Finding the biaxial strain in the (0001) plane at which Ti4AlN3 (P6_3/mmc) reaches a target maximum zone-centre phonon frequency without LO shift

Target: a maximum zone-centre phonon frequency without LO shift of 585 cm⁻¹ for Ti4AlN3 (P6_3/mmc), within 2 cm⁻¹. Setting to vary: biaxial strain in the (0001) plane. Each value is calculated with PET-MAD-S 1.6 in UPET 0.3.1. Only -2, -1, 0, +1 and +2 % can be used as settings.

The search begins at 0 %, where the value is 594 cm⁻¹.

The result lies above the target. To see which way to move, we run at +2 %. The value there is 578 cm⁻¹.

The linear estimate from the last two runs is about +1.1 %. We take +1 %, the closest available setting. The result is 584 cm⁻¹.

Close enough. The search stops after three runs.

Table of runs, in the order made:

| strain (%) | max. phonon at Γ, no LO shift (cm⁻¹) |
|---|---|
| 0 | 594 |
| 2 | 578 |
| 1 | 584 |